Which of the 12 crystals that contain germanium has a density of 3.9 g/cm³? A result within 0.2 g/cm³ is accepted, and the density is obtained for each candidate separately from SCAN calculations in VASP 6.6.1.

For all candidates, the mean atomic mass is known in advance. The values are as follows.

```
candidate,mean atomic mass (u)
LiGe (Immm),39.78
GeS (R3m),52.34
Ni3Ge (Cu3Au type),62.18
GeSn5N8 (F-43m),55.59
Ge5C (P3m1),62.53
Si4GeC5 (P3m1),24.50
Ge2Sn3 (Cm),100.28
WGeC2 (P-4m2),70.12
GeSnPb6 (P-42m),179.32
Li2CdGe (P-6m2),49.73
Ge4Sn (R3m),81.85
SiGe5Sb8 (Pm),97.52
```

The selection is guided by earlier results for crystals that contain germanium, in which a higher mean atomic mass mostly accompanies a higher density.

Ge2Sn3 is calculated first. The result is 5.5 g/cm³.

As the result is too high, WGeC2 is taken next, its mean atomic mass of 70.12 u being lower. The calculation gives 9.1 g/cm³.

Against expectation, WGeC2 has taken the search further from the target. Thus the mean atomic mass alone does not decide the outcome, and further candidates must be tried. A value above the target calls for a crystal with a lower mean atomic mass. The choice falls on Si4GeC5 (24.50 u), which yields 3.8 g/cm³.

The target of 3.9 g/cm³ is met by Si4GeC5, for which 3.8 g/cm³ is obtained. In all, three runs were needed.